### Finding the pressure that gives Ge2Sn2Se3S (Pm) a chosen lattice parameter a

The aim is to find the pressure at which Ge2Sn2Se3S (Pm) has a lattice parameter a of 4.365 Å, to within 0.010 Å. Each trial setting is calculated with r2SCAN+rVV10 using VASP. Runs are available at 0, 1.5, 3 and 4.5 GPa and at no other settings.

The first run, at 0 GPa, gives 4.571 Å.

The value obtained so far is too high. Since pressure usually shortens the lattice parameters, the next run uses 3 GPa, which gives 4.359 Å.

That is within the tolerance, and the search stops here, after two runs in total.

By interpolation between the runs, exactly 4.365 Å would fall at roughly 2.92 GPa.